**The transverse speed of sound of crystals that contain tantalum and the search for a target value**

Sought: a crystal among 14 crystals that contain tantalum with a transverse speed of sound of 1.36 km/s, to within 0.09 km/s. Calculations use PBE in the unnamed plane-wave code, one candidate after another. Earlier calculations give the volume per atom of each candidate, as listed below.

```
candidate     structure  volume per atom (Å³)
Rb2TaCl6          Fm-3m                 30.47
TaNbN2           P4/mmm                 10.78
TaMo               Cmmm                 16.89
TaMo3             Fm-3m                 16.30
Ta4AsP3              C2                 16.30
TaWMoN3              R3                 10.48
TaN              I4_1md                 10.93
TaSiC2            P-4m2                 12.50
Ba2TaAlO6         Fm-3m                 12.95
TaAgO3             Cmcm                 17.79
ScTaCo2          P4/mmm                 15.09
TaAlPb2O6          Amm2                 12.57
TaNbCoRu5          Immm                 14.38
Ti3Ta3Cu2Ru4      P-3m1                 15.20
```

Within crystals that contain tantalum, volume per atom and transverse speed of sound mostly move in opposite directions in earlier results, with a larger volume per atom giving a lower transverse speed of sound. This guides which candidate comes next.

The search starts with Rb2TaCl6, which gives 1.22 km/s. Since the value is too low, TaAgO3 follows, with its smaller volume per atom of 17.79 Å³. The result is 1.40 km/s. It is therefore the crystal that was sought, and no further candidates need checking.